Which of 11 single layers has an effective hole mass of 0.408 mₑ, within 0.050 mₑ? We calculate the effective hole mass for one candidate at a time with LDA (VWN) in FLEUR. The crystal structures come from a prior relaxation with PBE+D3(BJ). Earlier calculations give the band gap of each candidate, as listed below.

```
candidate  band gap (eV)
WSeS                1.77
ZrSe2               0.30
Sb2Te3              0.70
CaClF               3.28
Bi2TeSe2            1.07
MgI2                3.49
In2TeSe             1.01
MoS2                1.78
SnS2                1.39
ZrNCl               1.87
WS2                 1.91
```

For single layers, earlier results indicate that the band gap and the effective hole mass mostly rise together. The search therefore picks candidates by their band gap. First, we calculate CaClF and obtain 1.428 mₑ. The result lies above the target. We move to a smaller band gap and take WS2 (1.91 eV), which yields 0.417 mₑ. That identifies the crystal in question, which ends the search after two runs.